**Films that contain aluminium with a prescribed ionisation energy**

The target is an ionisation energy of 5.22 eV, within 0.05 eV, among 9 films that contain aluminium. Each candidate is calculated in turn with PBE+D3(BJ), using CP2K.

From earlier calculations, the band gap of every candidate is already known:

| candidate | crystal structure | film | band gap (eV) |
|---|---|---|---|
| GaAlSb2(11-20) | R3m | 4.4 Å | 1.143 |
| AlGa2In3As3P3(10-10) | P31m | 18.5 Å | 0.727 |
| Al2AsP(11-20) | R3m | 7.9 Å | 1.251 |
| Al4SbAs3(10-10) | – | 14 Å, Sb at the surface | 0.693 |
| AlGaO3(10-11) | R-3 | 8.1 Å | 2.586 |
| Al2GaAs2P(010) | Imm2 | 18.0 Å | 1.067 |
| Al2GaN3(010) | Imm2 | 18.7 Å | 2.411 |
| AlGaBiAs(11-20) | R3m | 8.6 Å | 0.658 |
| Al4As3N(10-10) | – | 14 Å, N at the surface | 0.969 |

The choice is guided by earlier results for films that contain aluminium: those with a larger band gap mostly have a higher ionisation energy. A first calculation, for AlGaBiAs(11-20), yields 4.51 eV. Since the result falls short of the target, Al2AsP(11-20) follows, its band gap being larger at 1.251 eV. The result is 5.46 eV. A straight line through the last two results puts the target at a band gap of about 1.101 eV. Of the remaining candidates, Al2GaAs2P(010) comes nearest (1.067 eV) and gives 5.32 eV. From a linear estimate the target lies near a band gap of 0.936 eV. Among the candidates left, Al4As3N(10-10) at 0.969 eV is closest. It returns 4.88 eV. No match was found. Judging by the results gathered and the rule used to steer the search, the expected band gap lies between 0.969 eV and 1.067 eV, but none of the candidates not yet tried falls within it. Of the crystals computed, Al2GaAs2P(010) came closest, at 5.32 eV.